We look for the biaxial strain in the (0001) plane that brings the density of Mg2SiGeO6 (R3) to 4.442 g/cm³, with a tolerance of 0.010 g/cm³. Each run uses MACE-MPA-0+D3(BJ) in MACE 0.3.16. You can run the calculation only at -3.6, -2.4, -1.2 and 0 %.

Run one uses 0 % and returns 4.363 g/cm³. The current value is too low. From physics we know that stretching a crystal usually lowers its density, so −1.2 % is the sensible next choice. It yields 4.444 g/cm³. The value is within the tolerance, and the search ends after two runs.